## The elastic constant C44 of crystals of space group F-43m and a search for a chosen value

In this part I wanted to find out which of 11 crystals of space group F-43m has an elastic constant C44 of 54.66 GPa, within 2.00 GPa. I calculated the elastic constant C44 for one candidate at a time with PBEsol in SIESTA. The table below lists the volume per atom of each candidate, taken from earlier calculations.

```
candidate  volume per atom (Å³)
Li2InAu                    16.9
ZrSiO4                     23.5
CaSO4                      25.3
Li2GaAu                    14.6
Li2AlAg                    15.2
SnSiO4                     23.0
LiTlGeF6                   14.5
InNiCuAg                   14.8
KMg2Ga                     25.7
Li2AlPd                    14.0
Li2AlRu                    13.3
```

I chose the next candidate based on earlier results for crystals of space group F-43m, where a larger volume per atom usually comes with a lower elastic constant C44. The search started with ZrSiO4, whose elastic constant C44 turned out to be 24.63 GPa. To bring the result up, I went to Li2InAu, which has a smaller volume per atom (16.9 Å³). Its result was 46.09 GPa. Using the last two results for a linear estimate, I expected the target at a volume per atom of about 14.3 Å³. Among the remaining crystals, LiTlGeF6 with 14.5 Å³ was the nearest, and its result was 15.01 GPa. For LiTlGeF6, the value went in the wrong direction, which shows that the volume per atom alone does not decide the result. I kept on with the search. Since the result was below the target, I moved to a smaller volume per atom and tried Li2AlRu (13.3 Å³), which gave 69.50 GPa. The straight line through the two most recent results meets the target at a volume per atom of about 13.6 Å³. The nearest candidate still left was Li2AlPd (14.0 Å³), which gave 54.28 GPa. That meets the target of 54.66 GPa within the tolerance, so this is the crystal I wanted, found after five runs.